Among 14 films that contain tin, the aim is to find one with an electron affinity of 4.742 eV, within 0.070 eV, by calculating the electron affinity with PBEsol in the unnamed code for one candidate after another. Earlier calculations provide the mean nearest-neighbour distance for every candidate, as collected in the following table.

<table>
<tr><th>candidate</th><th>crystal structure</th><th>film</th><th>mean nearest-neighbour distance (Å)</th></tr>
<tr><td>SnSe(001)</td><td>rock salt</td><td>14.9 Å</td><td>2.8402</td></tr>
<tr><td>GeSn2C(100)</td><td>Pmn2_1</td><td>7.8 Å</td><td>2.2663</td></tr>
<tr><td>Hg5Ge3Sn2S5(11-20)</td><td>–</td><td>9 Å, Sn at the surface</td><td>2.5261</td></tr>
<tr><td>Ba2SnPbO6(100)</td><td>I4/m</td><td>5.9 Å</td><td>2.1376</td></tr>
<tr><td>Sn3Te2Se(10-10)</td><td>P-3m1</td><td>15.1 Å</td><td>2.9383</td></tr>
<tr><td>Sn2Pb3Te4Se(100)</td><td>I4mm</td><td>4.5 Å</td><td>2.9397</td></tr>
<tr><td>PbSnS2(10-10)</td><td>R-3m</td><td>7.1 Å</td><td>2.6629</td></tr>
<tr><td>GeSn4Te5(100)</td><td>I4</td><td>19.7 Å</td><td>2.9335</td></tr>
<tr><td>Ge3SnTe2Se2(010)</td><td>Cm</td><td>10.3 Å</td><td>2.6338</td></tr>
<tr><td>Cd2SiSnP4(100)</td><td>I-4</td><td>14.4 Å</td><td>2.3529</td></tr>
<tr><td>SiGeSnN4(100)</td><td>–</td><td>14 Å, Sn at the surface</td><td>1.8015</td></tr>
<tr><td>SnO2(0001)</td><td>P3_121</td><td>10.4 Å</td><td>1.9430</td></tr>
<tr><td>Ge2SnO6(001)</td><td>C2/c</td><td>7.9 Å</td><td>1.8128</td></tr>
<tr><td>Be5Sn5Sb6P4(110)</td><td>–</td><td>11 Å, P at the surface</td><td>2.3874</td></tr>
</table>

The choice is guided by earlier results for films that contain tin: in these, a larger mean nearest-neighbour distance mostly comes with a smaller electron affinity.

To begin with, Ge2SnO6(001) is calculated and yields 6.165 eV. Since the result is too high, the next candidate has a larger mean nearest-neighbour distance. This is Ge3SnTe2Se2(010), at 2.6338 Å, and it gives 4.150 eV. Taking a straight line through the last two results, a mean nearest-neighbour distance of about 2.3926 Å should meet the target. This makes Be5Sn5Sb6P4(110), at 2.3874 Å, the next choice, and it gives 4.769 eV. The crystal thus meets the target within the tolerance, and the search ended.